For NiPd4Pt3Si8 (Pm), a lattice parameter b of 3.414 Å is wanted, with a tolerance of 0.004 Å. The pressure is changed from run to run, and the lattice parameter b is calculated each time with LDA in VASP 6.6.1. For this question, the settings at which runs can be carried out are 0, 3, 6, 9 and 12 GPa, and no others.

First, the calculation is run at 0 GPa, giving 3.486 Å.
So far the result is too high. It is known that pressure usually shortens the lattice parameters. Accordingly, 3 GPa is tried next, and 3.466 Å is obtained.
A linear estimate from the last two runs puts the target at about 10.8 GPa. Since the nearest setting that can be used is 12 GPa, the next run is made there. It gives 3.414 Å.
The required accuracy has been reached, and the search is finished with three runs.

The table below summarises the runs described above, listed in the order in which they were performed.

| pressure (GPa) | b (Å) |
|---|---|
| 0 | 3.486 |
| 3 | 3.466 |
| 12 | 3.414 |